# Finding the biaxial strain in the (0001) plane that gives Ba2CuO2F (R-3m) a desired minimum direct gap

To find out which biaxial strain in the (0001) plane gives Ba2CuO2F (R-3m) a minimum direct gap of 2.394 eV, within 0.009 eV, we carry out a series of vdW-DF-cx calculations in SIESTA 5.4.2. Calculations are available only at the following settings: -1, 0, +1 and +2 %.

We begin at +2 % and obtain 2.270 eV. The opening run was placed at the edge of the range of settings. Its result fell short of the target, which leaves only the settings on one side to explore. Moving to +1 % gives 2.324 eV. A straight line through the last two runs reaches the target at about -0.3 %. The nearest available setting is 0 %, which gives 2.389 eV. Since this agrees with 2.394 eV within the tolerance, the search is complete after three runs.